## Search for a given longitudinal speed of sound among crystals that contain lithium

For 9 crystals that contain lithium, the longitudinal speed of sound is calculated successively with SevenNet-0 in SevenNet 0.13.0 until one is found with a value of 3.964 km/s, within 0.080 km/s.

For each candidate the volume per atom is known from prior calculations, as set out below.

```
candidate          volume per atom (Å³)
Li2ZnSnS4 (I-4)                  21.869
Li3AlGa2O6 (C2/m)                 8.896
Na2LiAlF6 (Fm-3m)                11.281
Li2NbAsO6 (R3)                   10.897
Li6Ga5Cd (P3m1)                  15.850
LiGa2AgO4 (P3m1)                 12.713
LiScF4 (R-3m)                    11.459
LiInO (C2/m)                     16.835
LiMn2InO4 (Pmm2)                 11.286
```

For crystals that contain lithium, the longitudinal speed of sound has been found in most cases to decrease as the volume per atom increases, which informs the selection of the next candidate.

1. The search begins with LiMn2InO4, for which the calculation gives 5.887 km/s.
2. Because this value is above the target, the next calculation concerns LiInO, whose volume per atom is larger, at 16.835 Å³. It returns 3.953 km/s.

The value lies within the tolerance of the target, and the crystal sought has been identified after two runs.